The question for this part of the work was at what biaxial strain in the (001) plane the mean nearest-neighbour distance of Ta2SiGe4Pb (P-42m) comes to 2.5059 Å, within 0.0010 Å. We answered it with PET-MAD-S 1.6 calculations in UPET. The set of settings we were able to run comprises -2, -1, 0, +1 and +2 % and nothing else.

A first run at −1 % yielded 2.4877 Å. Since stretching a crystal usually moves its atoms apart, and the value found so far was too low, the search shifted to 0 %, where the result was 2.4949 Å.

That step was in the right direction but fell short, and going on to +1 % gave 2.5015 Å. From a linear estimate based on the last two runs we expected the target at about +1.7 %, so we ran at +2 %, the closest setting available, and obtained 2.5065 Å. This lies within the tolerance, so the search ended here after four runs.